# The band gap across crystals that contain phosphorus: a search for a set value

Among 13 crystals that contain phosphorus, one with a band gap of 0.92 eV to within 0.07 eV is sought. Candidates are calculated one after another, using MS2 in GPAW 26.7.0. The formation energy of each candidate is known from earlier calculations and is listed below.

| candidate | structure | formation energy (eV/atom) |
|---|---|---|
| Al4Sb2AsP | I-42m | -0.406 |
| BP | WC type | 1.014 |
| BP | NiAs type | 0.894 |
| GaB2P3 | I-4m2 | -0.276 |
| Al2AsP | R3m | -0.675 |
| GaIn2AsP2 | Imm2 | -0.281 |
| Mg2Ge2SbAs2P | C2 | -0.265 |
| GaB3P4 | P-43m | -0.251 |
| Ga3As2P | P3m1 | -0.357 |
| AlIn3P4 | P-43m | -0.368 |
| In3BP4 | P-43m | -0.092 |
| Na2InAuP2 | P-4m2 | -0.247 |
| In3As2P | P3m1 | -0.234 |

Earlier results for crystals that contain phosphorus show that those with a higher formation energy mostly have a smaller band gap. This guides the choice of candidates.

1. The search begins with AlIn3P4, which gives 1.71 eV.
2. The result is too high. The next candidate therefore has a higher formation energy: In3BP4, at -0.092 eV/atom, which gives 0.67 eV.
3. From the last two results, a linear estimate locates the target at a formation energy of about -0.158 eV/atom. In3As2P, at -0.234 eV/atom, is the closest candidate left and gives 0.29 eV.
4. The result for In3As2P moved away from the target, contrary to the rule of thumb, so the formation energy alone does not determine the outcome. The search continues. As the result lies below the target, Ga3As2P is chosen next for its lower formation energy of -0.357 eV/atom. It yields 1.21 eV.
5. Joining the two latest results by a straight line gives a formation energy of roughly -0.318 eV/atom for the target. Among those left, GaIn2AsP2, with -0.281 eV/atom, lies nearest. Its result is 0.94 eV.

The calculation for GaIn2AsP2 yields 0.94 eV and thereby meets the target, after five runs.